Problem: which of 12 crystals of space group Pmm2 has a minimum direct gap of 2.57 eV, within 0.10 eV? The minimum direct gap is calculated for one candidate at a time with PBE in SIESTA 5.4.2.

The volume per atom of each candidate is known from earlier calculations and is listed in the table below.

```
candidate	volume per atom (Å³)
Zr3HfS8	20.82
Ba2ZrTiO6	14.28
Sr2ZrSnO6	14.32
ZnCdSnO3	17.71
CsYSO	30.44
MgHgTeSe	31.50
Sr2ScTaO6	13.57
BaHf2PbO6	14.74
Ba2HfTiO6	14.13
BaZrSnPbO6	14.86
Sr2ZrHfO6	14.41
KLaZr2O6	14.46
```

Among crystals of space group Pmm2, earlier results show that the minimum direct gap is mostly smaller where the volume per atom is larger. This rule guides the search. A first calculation on Ba2ZrTiO6 returns 2.71 eV. To bring the value down, BaZrSnPbO6 is calculated (volume per atom 14.86 Å³, larger): 2.57 eV. That result matches the target of 2.57 eV, and the search stops after two runs.